# What biaxial strain in the (0001) plane gives GaN (wurtzite) the lattice thermal conductivity at 300 K we are after

Calculations with PET-OMat-S+D3(BJ), run in UPET, are used to find the biaxial strain in the (0001) plane that brings the lattice thermal conductivity at 300 K of GaN (wurtzite) to 180.22 W/(m K), allowing 4.00 W/(m K) either way. Only certain settings are open to the calculations here, namely -1.6, -0.8, 0, +0.8 and +1.6 %.

At 0 %, the starting point, the result is 208.84 W/(m K). So far the value is too high, and with a single run there is no telling which direction helps. At −1.6 %, the second run gives 240.84 W/(m K). If the last two results are joined by a straight line, the target lies at about +1.43 %. The nearest setting available, +1.6 %, gives 171.19 W/(m K). With the target caught between the runs at 0 % and +1.6 %, the natural next step is +0.8 %, between the two, which yields 190.12 W/(m K). The search ends without a match. The target of 180.22 W/(m K) lies between the results for +0.8 % and +1.6 %, which are neighbouring settings, but neither comes within the tolerance. The closer of the two is +1.6 %, at 171.19 W/(m K), and a straight line between the two results would reach the target at about +1.22 %.